Finding the share of Cd replaced by Zn that gives CdSe (zinc blende) a chosen density

The task here is to find the share of Cd replaced by Zn that brings the density of CdSe (zinc blende) to 5.611 g/cm³, with a tolerance of 0.020 g/cm³. The answer comes from calculations with PBE+D3(BJ) using SIESTA 5.4.2. Calculations are available only at the following settings: 0, 25, 50, 75 and 100 %.

The first run, at 100 %, gives 5.299 g/cm³. Since the first run already sat at one end of the range of settings and its value was too low, the remaining candidates all lie on one side of it. Of these, 50 % comes next, and it gives 5.507 g/cm³. A straight line through the last two runs reaches the target at about 25 %. The nearest available setting is 25 %, which gives 5.576 g/cm³. Since the last step helped but did not go far enough, the next run is at 0 %. It gives 5.622 g/cm³. That is close enough to 5.611 g/cm³, and the search stops after four runs.